This page records a search among 10 crystals that contain hafnium for a band gap of 4.12 eV, with a tolerance of 0.20 eV. Each candidate is calculated in turn with r2SCAN+rVV10 in VASP 6.6.1. For the structures, we used geometries relaxed with PBE. Below, each candidate is listed with its known mean atomic mass.

```
candidate   structure  mean atomic mass (u)
Hf2SiGeO8        Cmm2                 48.81
Hf3WO8             P1                 70.61
HfSnPb2O6         R3m                 80.76
BaSrHfNbO6      F-43m                 59.23
HfSn3O8            C2                 55.22
ZrHfO4          P-4m2                 55.62
Li6Hf2O7         C2/c                 34.04
HfSiSn2O8          C2                 47.67
HfN         NiAs type                 96.25
Hf4CN            Cmmm                123.33
```

The choice is guided by earlier results for crystals that contain hafnium, in which candidates with a higher mean atomic mass mostly have a smaller band gap.

The first candidate is HfN, and its band gap comes out as 0.00 eV.

This is below the target, so we move to a crystal with a lower mean atomic mass, namely HfSiSn2O8 (47.67 u), which gives 3.78 eV.

Since the value is too low, a crystal with a lower mean atomic mass comes next. That is Li6Hf2O7, at 34.04 u, and it yields 4.66 eV.

Outcome: no match. The mean atomic mass being sought should lie between 34.04 u and 47.67 u, judging by the results and the rule behind the search, yet no untried candidate has a mean atomic mass in that interval. The best we managed was 3.78 eV, for HfSiSn2O8.